We look for the strain along [100] under uniaxial stress that brings the density of Ti2CN (P4/mmm) to 5.15 g/cm³ (tolerance 0.01 g/cm³), calculating with PET-OMat-S in UPET. Only a fixed set of settings can be run here: -1, 0, +1 and +2 %.

At +2 %, the result is 5.06 g/cm³. The value so far is too low. Since stretching a crystal usually lowers its density, the next setting to try is 0 %. It gives 5.12 g/cm³.

The last two runs, joined by a straight line, point to about -1.0 %. So the next run is at -1 %, the nearest setting available, and it gives 5.15 g/cm³. That is within the tolerance, so the search stops here.